We want the mean nearest-neighbour distance of MnNiP (P-62m) to be 2.233 Å, within 0.002 Å. The question is which biaxial strain in the (0001) plane gives this. Calculations with PBE in the unnamed code answer it. The allowed settings are -1.6, -0.8, 0, +0.8 and +1.6 %. We cannot run a calculation at any other setting.

Start with +1.6 %. The calculation returns 2.284 Å. We have a value that is too high. It is known that stretching a crystal usually moves its atoms apart. This points to +0.8 % as the next setting. That run gives 2.272 Å. By a linear estimate, the target is reached at about -1.80 %. We take -1.6 %, the nearest setting. The run gives 2.234 Å. The target of 2.233 Å is reached within the tolerance. The search ends after three runs.

All runs so far are collected in the following table, in order.

| strain (%) | mean nearest-neighbour distance (Å) |
|---|---|
| 1.6 | 2.284 |
| 0.8 | 2.272 |
| -1.6 | 2.234 |